**Candidates among crystals that contain vanadium for a wanted maximum zone-centre phonon frequency without LO shift**

Here is how I searched 13 crystals that contain vanadium for a maximum zone-centre phonon frequency without LO shift of 618 cm⁻¹, within 20 cm⁻¹. The runs used PET-OMat-S in UPET, one candidate at a time.

From earlier calculations, the candidates have the following volumes per atom.

| candidate | volume per atom (Å³) |
|---|---|
| VSbC2 (P6_3mc) | 14.32 |
| Ti2VMoSi8 (P4/mmm) | 13.76 |
| TiVMnRu (P4mm) | 13.28 |
| Ta2NbVO10 (Cm) | 13.64 |
| V3WSi2C2 (P3m1) | 11.77 |
| VRu2N3 (P-6) | 10.27 |
| VPb2AsO6 (P4/mmm) | 12.45 |
| TiVSi4 (F222) | 13.46 |
| ZrV3O8 (P-4m2) | 12.26 |
| Sc7V (P-6m2) | 23.18 |
| HfNbV2O8 (P2) | 12.87 |
| V3Cu (Pm-3n) | 13.01 |
| Hf2V (P-3m1) | 19.70 |

The choice follows a trend seen for crystals that contain vanadium: where the volume per atom is larger, the maximum zone-centre phonon frequency without LO shift is mostly lower.

First up was Hf2V. The result was 294 cm⁻¹.

The result was below the target. So I went to a smaller volume per atom and chose VSbC2 (14.32 Å³). That gave 617 cm⁻¹.

This one fits, so I stopped here.